Which of 12 crystals of space group P4/mmm that contain tin has a volume per atom of 14.703 Å³, within 0.500 Å³? The volume per atom is calculated with LDA in VASP, one candidate at a time.

Each candidate with its known mean atomic mass:

<table>
<tr><th>candidate</th><th>mean atomic mass (u)</th></tr>
<tr><td>CdSnTeS</td><td>97.69</td></tr>
<tr><td>NbSnPb2O6</td><td>72.20</td></tr>
<tr><td>ZnSnSeS</td><td>73.78</td></tr>
<tr><td>GeSnTe2</td><td>111.63</td></tr>
<tr><td>BaSn3Pb2O9</td><td>70.12</td></tr>
<tr><td>CoNiSn2</td><td>88.76</td></tr>
<tr><td>BaCa2Sn3O9</td><td>47.84</td></tr>
<tr><td>Ca2TaSnO6</td><td>47.58</td></tr>
<tr><td>SnPbSeS</td><td>109.24</td></tr>
<tr><td>Sr2TaSnO6</td><td>57.09</td></tr>
<tr><td>Ba2TaSnO6</td><td>67.03</td></tr>
<tr><td>TiSnPb2O6</td><td>67.70</td></tr>
</table>

Earlier results for crystals of space group P4/mmm that contain tin show that those with a higher mean atomic mass mostly have a larger volume per atom. This trend guides the choice of candidates, and it applies only to crystals of space group P4/mmm that contain tin. The first candidate is Ca2TaSnO6, with a volume per atom of 12.655 Å³. Below target, so a higher mean atomic mass is needed. Sr2TaSnO6, at 57.09 u, gives 13.246 Å³. A linear estimate through the last two points gives a mean atomic mass of about 80.54 u, so ZnSnSeS, at 73.78 u, is next. It yields 20.583 Å³. Drawing a straight line through the last two results gives a mean atomic mass near 60.40 u. Ba2TaSnO6, with 67.03 u, is the closest left and gives 14.480 Å³. Ba2TaSnO6 comes out at 14.480 Å³, within tolerance, and the search ends after four runs.